The runs below search 10 crystals of space group I4/mmm for one whose maximum zone-centre phonon frequency without LO shift is 310 cm⁻¹, allowing 10 cm⁻¹ either way. Each run covers one candidate and uses PET-MAD-S 1.6 in UPET.

Listed below is the mean nearest-neighbour distance for each candidate, known from calculations carried out earlier.

```
candidate,mean nearest-neighbour distance (Å)
YSc2InP4,2.735
Ba3SnO4,2.377
TaGa3,2.669
Ca3Br4F2,2.509
SnPb4Se5,3.056
Cd3Br4F2,2.422
BaRh2Sb2,2.801
Cs2CdSnBr2Cl4,2.910
Hf4RuN5,2.194
Zn2SnTe3,2.874
```

Among crystals of space group I4/mmm, earlier results suggest that the maximum zone-centre phonon frequency without LO shift mostly falls as the mean nearest-neighbour distance rises. The search uses this to choose the next candidate.

First, Zn2SnTe3 is calculated. Its maximum zone-centre phonon frequency without LO shift is 134 cm⁻¹.

Too low, so the next choice is TaGa3, whose mean nearest-neighbour distance is smaller (2.669 Å). The result is 228 cm⁻¹.

A linear estimate from the last two results places the target near a mean nearest-neighbour distance of 2.490 Å. The closest remaining candidate is Ca3Br4F2, at 2.509 Å. It gives 474 cm⁻¹.

This search did not find a matching crystal in three runs. Its results, read together with the search rule, place the wanted mean nearest-neighbour distance between 2.509 Å and 2.669 Å. No untried candidate has a mean nearest-neighbour distance within those bounds. The closest value obtained was 228 cm⁻¹, for TaGa3.